Using PBEsol in the unnamed plane-wave code, we calculate the formation energy of 8 crystals that contain titanium one at a time until we find one that reaches −0.7065 eV/atom within 0.0900 eV/atom. Before starting, we list the mean nearest-neighbour distance of each candidate, which is known from earlier calculations.

| candidate | structure | mean nearest-neighbour distance (Å) |
|---|---|---|
| Ba2TiPbO6 | Amm2 | 2.12 |
| TiAl3O6 | R3 | 1.88 |
| Ti2V2Si4As3P | I4mm | 2.51 |
| HfTiNb2O8 | Pmmm | 2.01 |
| ZrHf2TiO8 | Pmm2 | 2.02 |
| Zr2Ti3MoN6 | Cm | 2.11 |
| TiSi2GeO8 | C2 | 1.65 |
| TiNbSi4 | F222 | 2.53 |

Our choice is guided by earlier results for crystals that contain titanium, in which a larger mean nearest-neighbour distance mostly went along with a higher formation energy.

1. For the first candidate, TiAl3O6, the formation energy comes to −2.9740 eV/atom.
2. As the last result is too low, we pick Ti2V2Si4As3P, whose mean nearest-neighbour distance of 2.51 Å is larger, and find −0.6313 eV/atom.

That falls within the tolerance, so the search ends here with this crystal after two runs.